Finding the pressure that gives Co3O4 (Fd-3m) a set lattice parameter a

We want to find the pressure at which the lattice parameter a of Co3O4 (Fd-3m) reaches 8.03 Å, within 0.01 Å. We answer this with calculations using PET-OMat-S+D3(BJ) in UPET. The runs are limited to 0, 1.5, 3 and 4.5 GPa.

We start at 0 GPa. The result is 8.09 Å. It is known that pressure usually shortens the lattice parameters. The current value is too high, so the next setting was 1.5 GPa. This run gave 8.07 Å. A straight line through the last two runs reaches the target at about 4.5 GPa. The nearest setting we can use is 4.5 GPa. It gives 8.03 Å. This is within the tolerance of the target, so the search ends.